At which pressure does the volume per atom of NaLi2F3 (Immm) come to 9.035 Å³, within 0.040 Å³? Calculations with PBEsol in VASP answer this. For this exercise, the available settings are limited to 0, 1.5, 3, 4.5 and 6 GPa.

A first calculation at 1.5 GPa yields 9.378 Å³. So far the result is too high, and it is known that pressure lowers the volume per atom. The search therefore continues with 3 GPa and obtains 9.185 Å³. Drawing a straight line through the last two results gives an estimate of about 4.2 GPa. We run at 4.5 GPa, the nearest available setting, and get 9.011 Å³. So the answer is 4.5 GPa, where the value is 9.011 Å³. It took three runs to reach 9.035 Å³.

The table below lists every run described above, in the order in which they were made.

```
pressure (GPa),volume per atom (Å³)
1.5,9.378
3,9.185
4.5,9.011
```